The minimum direct gap of AlN (wurtzite) should come to 5.737 eV, within 0.020 eV. I searched for the biaxial strain in the (0001) plane that does this, using HSE06@PBE in GPAW. The structures were relaxed with PBEsol before these calculations. We can only run it at -1, -0.5, 0, +0.5 and +1 %.

The starting point was 0 %, which gave 5.525 eV. That was below the target, and one run can't show the direction. A second run at -0.5 % gave 5.636 eV.

A straight line through the two latest results hits the target near -0.95 %. The nearest setting is -1 %, and there the result was 5.747 eV. This lies within the tolerance of the target. The search took three runs.

Below is each run I described, in the same order.

| strain (%) | minimum direct gap (eV) |
|---|---|
| 0 | 5.525 |
| -0.5 | 5.636 |
| -1 | 5.747 |